Screening silicon-doped crystals that contain germanium for a target change in volume per atom

Among 12 silicon-doped crystals that contain germanium, one with a change in volume per atom of −0.481 %, within 0.030 %, was sought. Candidates were calculated one after another with PET-OMAD-S, using UPET 0.3.1. The distance to the site's neighbours of each candidate, known from earlier calculations, was as follows.

| candidate | crystal structure | defect | mean distance to neighbours (Å) |
|---|---|---|---|
| Ca3GeO | Imma | Si-doped, cell of 30 atoms | 3.3021 |
| ZnGeO3 | R-3 | Si-doped, cell of 40 atoms | 1.8114 |
| Ti4AlGeC2 | P-6m2 | Si-doped, cell of 32 atoms | 2.8718 |
| Ge3C5 | P-43m | Si-doped, cell of 64 atoms | 1.8925 |
| YCo2Ge2 | I4/mmm | Si-doped, cell of 25 atoms | 2.2951 |
| TiRuGe | P4/nmm | Si-doped, cell of 24 atoms | 2.6197 |
| Ta6GeSn | Pm-3 | Si-doped, cell of 32 atoms | 2.8671 |
| Cu2HgGeS4 | Pmn2_1 | Si-doped, cell of 32 atoms | 2.1593 |
| PdPtGe | Pm | Si-doped, cell of 27 atoms | 2.5618 |
| Ge | P4_32_12 | Si-doped, cell of 24 atoms | 2.4326 |
| GeO2 | P4_2/mnm | Si-doped, cell of 24 atoms | 1.8141 |
| Ti4Co7Ge6 | Im-3m | Si-doped, cell of 34 atoms | 2.2932 |

The search was guided by a trend seen earlier for silicon-doped crystals that contain germanium: where the distance to the site's neighbours was larger, the change in volume per atom was mostly larger as well.

1. The first candidate was Si-doped ZnGeO3, whose change in volume per atom came out as −1.112 %.
2. To raise the value, Si-doped Ge was calculated next, its distance to the site's neighbours being 2.4326 Å and thus larger. The result was −0.510 %.

The search ended here, since this was the crystal that had been sought.